## PbSe2 (I4/mcm): lattice parameter a against share of Se replaced by S

This search varies the share of Se replaced by S for PbSe2 (I4/mcm). The target is a lattice parameter a of 6.49 Å, give or take 0.02 Å. The calculations use BEEF-vdW in VASP. We can run at 0, 25, 50, 75 and 100 %. No other settings are possible.

First run: at 100 %, the value is 6.22 Å. The first run sat at the edge of the available settings. Its value came out too low. All remaining candidates lie on one side, and 75 % is next. It yields 6.32 Å. A straight line through the last two runs reaches the target at about 33 %. The nearest available setting is 25 %. It gives 6.49 Å. This is close enough to the target of 6.49 Å. The search is complete.